### Matching a target density within a set of crystals of two elements

A search is made among 11 crystals of two elements for a density of 10.31 g/cm³, within 0.30 g/cm³. One candidate at a time is calculated, with LDA in Quantum ESPRESSO. Listed below is the mean atomic mass of each candidate, known beforehand.

| candidate | structure | mean atomic mass (u) |
|---|---|---|
| TaMo2 | Fmmm | 124.3 |
| RuP4 | P-1 | 45.0 |
| PdS2 | CdI2 type | 56.8 |
| SiGe3 | P-3m1 | 61.5 |
| AlN | wurtzite | 20.5 |
| In3Pd2 | P-3m1 | 111.5 |
| Li2O | Pn-3m | 10.0 |
| TiRh | P4/mmm | 75.4 |
| NiPd | R-3m | 82.6 |
| CdSe | rock salt | 95.7 |
| TiO2 | fluorite | 26.6 |

Previous results for crystals of two elements indicate that a higher mean atomic mass mostly comes with a higher density. Candidates were chosen with this in mind.

The first candidate is AlN, with a density of 3.32 g/cm³. To bring the result up, CdSe is calculated next, with a higher mean atomic mass of 95.7 u. It gives 7.42 g/cm³. Since the last value falls short of the target, a candidate with a higher mean atomic mass is chosen. TaMo2 (124.3 u) gives 13.18 g/cm³. A linear estimate from the last two results places the target near a mean atomic mass of 110.0 u. The closest remaining candidate, In3Pd2 at 111.5 u, gives 9.76 g/cm³. Between 111.5 u and 124.3 u is where the mean atomic mass of the wanted crystal is expected to lie, according to the results obtained and the rule followed. No untried candidate is found there, so the search is ended without a match. Of the crystals computed, In3Pd2 came closest, at 9.76 g/cm³. In total, four runs were made.